## A wanted band gap sought among crystals of space group Cm

A band gap of 0.98 eV, to within 0.06 eV, is the aim of a search among 12 crystals of space group Cm. Candidates are calculated one at a time with HSE06@PBE in GPAW. All calculations were performed on structures relaxed with PBEsol. For every candidate, the mean atomic mass is already available, as listed below.

<table>
<tr><th>candidate</th><th>mean atomic mass (u)</th></tr>
<tr><td>MgPb4SeS4</td><td>106.0</td></tr>
<tr><td>Cd4TeSeS2</td><td>90.0</td></tr>
<tr><td>Zr2N2O</td><td>45.3</td></tr>
<tr><td>Mg5HgTe2Se3S</td><td>70.5</td></tr>
<tr><td>AlIn3AsP3</td><td>67.4</td></tr>
<tr><td>SiGe3Sn2N8</td><td>42.5</td></tr>
<tr><td>CdGe2SnN4</td><td>54.1</td></tr>
<tr><td>Ga6SbAsP4</td><td>61.6</td></tr>
<tr><td>Mg3ZnCd2Se6</td><td>69.7</td></tr>
<tr><td>Cd7HgSe8</td><td>101.2</td></tr>
<tr><td>Pb4TeSe2S</td><td>143.3</td></tr>
<tr><td>AlGa5AsP5</td><td>50.4</td></tr>
</table>

Among crystals of space group Cm, a smaller band gap is mostly seen where the mean atomic mass is higher, according to earlier results. This guides the selection.

1. A band gap of 0.72 eV is obtained for the first candidate, Pb4TeSe2S.
2. This is too low, so a crystal with a lower mean atomic mass is taken next: Cd7HgSe8, with 101.2 u. It gives 1.22 eV.
3. Since the target has been exceeded, MgPb4SeS4 is chosen for its higher mean atomic mass of 106.0 u, and it gives 0.94 eV.

This crystal matches the target of 0.98 eV, and the search is stopped.